Goal: an isotopically pure lattice thermal conductivity at 300 K of 87 W/(m K), within 3 W/(m K), among 9 crystals of space group P-4m2. Candidates are run singly with PET-OMAD-S in UPET. Earlier calculations provide the following transverse speeds of sound for the candidates.

```
candidate,transverse speed of sound (km/s)
AlGa2InP4,3.12
Cd3HgS4,1.70
CuInS2,2.20
Cd2TeS,1.63
GaInN2,3.26
GaAlN2,4.74
Al2Ga3InN6,4.02
ZnBeSe2,2.78
HgZnTe2,1.54
```

Among crystals of space group P-4m2, a higher transverse speed of sound has mostly gone with a higher isotopically pure lattice thermal conductivity at 300 K in earlier results. The search uses this to choose candidates.

The search starts with Cd2TeS: isotopically pure lattice thermal conductivity at 300 K is 5 W/(m K). The result is below target. Next is GaInN2, with a higher transverse speed of sound of 3.26 km/s, giving 87 W/(m K). That meets the target within the tolerance. This crystal is the one sought, and the search ends here.